**A crystal with a given band gap among crystals of space group I2_12_12_1**

Search over 13 crystals of space group I2_12_12_1 for a band gap of 1.965 eV within 0.100 eV. Method: HSE06@PBE in GPAW, one candidate per run. Before these calculations, the structures were relaxed using PBEsol. The mean atomic mass, already known, is listed for each candidate:

| candidate | mean atomic mass (u) |
|---|---|
| InAgAsCl | 83.3 |
| HfSiGeN4 | 47.9 |
| InAgTeS | 95.6 |
| ZrSiGeN4 | 35.4 |
| SiGePbN4 | 52.0 |
| MgZnSiO4 | 26.0 |
| Zn2SeS | 60.4 |
| ZnGeAsP | 61.0 |
| Si2GeC | 35.2 |
| AlAgSeS | 61.5 |
| AlGaAsP | 50.7 |
| MgSiAsP | 39.6 |
| AlGaSbAs | 73.3 |

For crystals of space group I2_12_12_1, earlier results link a higher mean atomic mass mostly to a smaller band gap. The next candidate is picked accordingly. Start with ZrSiGeN4: 4.027 eV. To come down, the search turns to a higher mean atomic mass: AlAgSeS (mean atomic mass 61.5 u) yields 2.670 eV. The last two results, joined by a straight line, point to a mean atomic mass near 75.1 u. AlGaSbAs, at 73.3 u, comes nearest and gives 1.344 eV. Result: none found. The results so far and the search rule place the wanted mean atomic mass between 61.5 u and 73.3 u, but no untried candidate lies in that range. Closest: AlGaSbAs, with 1.344 eV.